### Crystals that contain fluorine screened for a target density

Among 15 crystals that contain fluorine, one is sought with a density of 2.670 g/cm³, within 0.100 g/cm³. Since each density must be calculated with r2SCAN in VASP, the candidates are taken one by one. For all candidates, the mean atomic mass is known in advance:

| candidate | mean atomic mass (u) |
|---|---|
| Mg2CuAuF6 (Fm-3m) | 42 |
| Ga4N3F3 (Cm) | 38 |
| NaScF4 (P-6) | 24 |
| CaMg3F8 (Pm-3m) | 22 |
| CaZn3F8 (Pm-3m) | 32 |
| Cs3BiAs2F18 (P-3) | 46 |
| Li2CuF4 (P2_1/c) | 22 |
| KCaCO3F (P-6m2) | 23 |
| NaMnF3 (cubic perovskite) | 27 |
| CaSiF6 (Fm-3m) | 23 |
| Mg3CoF8 (C2/m) | 24 |
| Na3InF6 (Fm-3m) | 30 |
| CaCdF4 (P4/mmm) | 38 |
| NaVAgF6 (F-43m) | 33 |
| NaBF4 (Cmcm) | 18 |

In earlier results for crystals that contain fluorine, the mean atomic mass and the density mostly rise together: a higher mean atomic mass goes with a higher density. This is used to select the next candidate.

Starting with Na3InF6, the density is found to be 3.333 g/cm³. The result exceeds the target. The next candidate therefore has a lower mean atomic mass: Mg3CoF8 (24 u), which gives 3.590 g/cm³. The calculation for Mg3CoF8 does not follow the rule of thumb, since it moved away from the target. The mean atomic mass alone is therefore not decisive, and the search continues. Since the value lies above the target, NaBF4 follows, with its lower mean atomic mass of 18 u. It yields 2.662 g/cm³. This agrees with the target of 2.670 g/cm³ within the tolerance, which identifies the crystal sought after three runs.